### Value of the biaxial strain in the (0001) plane for a chosen strain normal to the plane in BiSe (P-3m1)

The strain normal to the plane of BiSe (P-3m1) should reach -1.287 %, within 0.100 %. The biaxial strain in the (0001) plane needed for this is found from r2SCAN+D3(BJ) calculations in VASP. Calculations are available only at the following settings: -1, -0.5, +0.5 and +1 %.

A first run is made at -1 %. It gives 1.329 %.

Because a crystal that is stretched in a plane usually gets thinner across it and the value so far is too high, +0.5 % is the setting to try next. It gives -0.654 %.

The last two runs, joined by a straight line, meet the target at about +0.98 %. The run at +1 %, the nearest available, gives -1.286 %.

The result meets the target of -1.287 % within the tolerance, so no further run is needed. The search took three runs.